# Searching films that contain indium for a wanted electron affinity

Here we have 10 films that contain indium, and we want the one whose electron affinity is 4.25 eV, give or take 0.09 eV. The electron affinity of each candidate gets calculated with r2SCAN in VASP 6.6.1, one after the other.

From earlier calculations we already know the band gap of each candidate:

```
candidate,crystal structure,film,band gap (eV)
AlGa2In2P5(010),Cm,7.9 Å,1.62
LuInO3(0001),R-3,9.8 Å,2.59
AlInSbP(11-20),R3m,8.5 Å,1.39
GaInAs2(11-20),R3m,4.2 Å,1.91
Ga3InAs2P2(010),Cm,6.0 Å,0.67
CrIn2TeO8(010),Cmmm,6.9 Å,0.31
AlInP2(100),P-4m2,18.0 Å,1.38
AlGa4InN6(010),Cm,4.9 Å,1.58
InN(110),zinc blende,8.8 Å,0.59
ScInN2(010),Pmmn,9.2 Å,1.73
```

So for films that contain indium, earlier results say the band gap and the electron affinity mostly move in opposite directions. A larger band gap tends to mean a smaller electron affinity, and we pick on that basis. The search opens with Ga3InAs2P2(010), with an electron affinity of 4.72 eV. The result exceeds the target, and the search turns to a larger band gap. The choice is AlInP2(100), at 1.38 eV, which yields 4.16 eV. That matches 4.25 eV, so the search ends here after two runs.